**Finding the strain along [001] under uniaxial stress for a set density in PtIrWMo (Pmm2)**

The task is to find the strain along [001] under uniaxial stress that brings the density of PtIrWMo (Pmm2) to 18.972 g/cm³, within 0.020 g/cm³. Each run uses SCAN in VASP. Runs are possible at -2, -1, 0, +1 and +2 % only.

The initial setting is 0 %, and the result is 19.085 g/cm³. So far the result is too high, and stretching a crystal usually lowers its density. The next run therefore uses +2 % and yields 18.877 g/cm³. The last two runs, joined by a straight line, point to about +1.1 %. The search takes +1 %, the nearest available, and obtains 18.981 g/cm³. The value falls within the tolerance of the target, which ends the search.